Among 8 crystals of space group Pnnm that contain oxygen, we look for a band gap of 1.28 eV within 0.10 eV. Candidates are run one after another with r2SCAN in VASP. The structures had been relaxed beforehand with PBE. The candidates and their known mean atomic masses are as follows.

```
candidate  mean atomic mass (u)
GaHO2                     25.68
MoP2O8                    25.99
CaLi4B2O6                 14.27
AlInCu2O4                 41.61
Al2O3                     20.39
P2TeO8                    28.87
AlGaCu2O4                 35.97
WP2O8                     33.98
```

For crystals of space group Pnnm that contain oxygen, earlier results mostly pair a higher mean atomic mass with a smaller band gap. Candidates are picked with this in mind. The first candidate is WP2O8, with a band gap of 1.85 eV. Above target, so we choose a higher mean atomic mass. AlGaCu2O4 (35.97 u) gives 1.64 eV. A straight line through the last two results puts the target at a mean atomic mass of about 39.38 u. Of the candidates left, AlInCu2O4 comes nearest with 41.61 u, and it gives 1.29 eV. The search is therefore over: this crystal meets 1.28 eV.